### Selecting among crystals that contain magnesium by density

This search covers 9 crystals that contain magnesium. The goal is a density of 3.875 g/cm³ within 0.100 g/cm³, and candidates are calculated one after another using PBE in Quantum ESPRESSO 7.5. Each candidate's mean atomic mass is known beforehand and appears in the table below.

```
candidate          mean atomic mass (u)
LiMg2Tl (Heusler)                  65.0
Ca2LiMg (Heusler)                  27.9
Mg3SeO2 (P-3m1)                    30.6
Mg3Se2S (Imm2)                     43.8
MgZnO2 (R-3m)                      30.4
MgTl2N2 (R-3m)                     92.2
Mg4MnO5 (R-3m)                     23.2
MgHfZn3O6 (R3m)                    45.0
MgCuO2 (Cm)                        30.0
```

In earlier results for crystals that contain magnesium, candidates with a higher mean atomic mass mostly showed a higher density. That trend guides the selection here.

Run 1: LiMg2Tl, giving 5.016 g/cm³. To bring the value down toward the target, we try a lower mean atomic mass. MgHfZn3O6, at 45.0 u, gives 6.085 g/cm³. The result for MgHfZn3O6 moved away from the target, against the rule of thumb, so mean atomic mass is not all that counts. The search continues. Since the value is too high, the next choice is Mg4MnO5, whose mean atomic mass of 23.2 u is lower. It yields 3.867 g/cm³. This is close enough to the target, and the search among the candidates ends here after three runs.